### Finding the biaxial strain in the (001) plane that gives HfTi3O8 (Pm) the wanted density

The question is simple to state: what biaxial strain in the (001) plane gives HfTi3O8 (Pm) a density of 3.556 g/cm³, to within 0.006 g/cm³? Calculations with PET-OMAD-S in UPET 0.3.1 provide the answer. The settings at which I am able to carry out runs are -2, -1, 0, +1 and +2 %.

My first run is at 0 %. The result is 3.585 g/cm³.
My result is too high at this point. Since stretching a crystal usually lowers its density, the next setting should be +1 %. It gives 3.557 g/cm³.
That is close enough to the target of 3.556 g/cm³, and I stop after two runs.